**The effective hole mass we want: a search through crystals of three elements**

Among 11 crystals of three elements, I look for one with an effective hole mass of 0.5 mₑ, within 0.1 mₑ, calculating one candidate at a time with PBE+D3(BJ) in CP2K 2026.2. We already have the band gap for every candidate from earlier calculations. They are:

```
candidate  structure  band gap (eV)
KBiO2           R-3m            0.9
InAlSb2        P-4m2            0.5
ZnSnSe2          R3m            0.4
GaIn5Se6          Cm            0.3
SrSnS3          Pnma            0.6
Ge2SeS3           Cm            1.2
Sn3SeS5         P3m1            0.8
KLi7O4         P-43m            4.1
Ca2PF          P-3m1            0.4
SnSiO4            P2            2.1
NaLi2F3         Immm            7.5
```

The choice follows a trend from earlier results for crystals of three elements: a larger band gap mostly comes with a larger effective hole mass.

I start with Ge2SeS3, which gives 1.5 mₑ. Since the result lies above the target, I pick GaIn5Se6, whose band gap is smaller at 0.3 eV. It gives 0.1 mₑ. A linear estimate places the target at a band gap near 0.6 eV. Among the remaining crystals, SrSnS3 with 0.6 eV is closest. It gives 0.8 mₑ. That is too high, so I take a crystal with a smaller band gap next: Ca2PF, whose band gap is 0.4 eV. It gives 0.4 mₑ. It falls within the tolerance, so this crystal is the one, found after four runs.